We want the pressure at which LiBi (P4/mmm) has a lattice parameter a of 3.314 Å. A deviation of up to 0.003 Å is acceptable. The calculations use PBEsol in GPAW 26.7.0. Runs are possible only at the settings 0, 1, 2 and 4 GPa.

At 0 GPa, the calculation gives 3.331 Å. We have a value that is too high. It is known that pressure usually shortens the lattice parameters. That points the search toward 2 GPa. With 2 GPa we obtain 3.301 Å. The linear estimate is 1.1 GPa. Of the available settings, 1 GPa is nearest. It yields 3.315 Å. The tolerance is met. The search took three runs.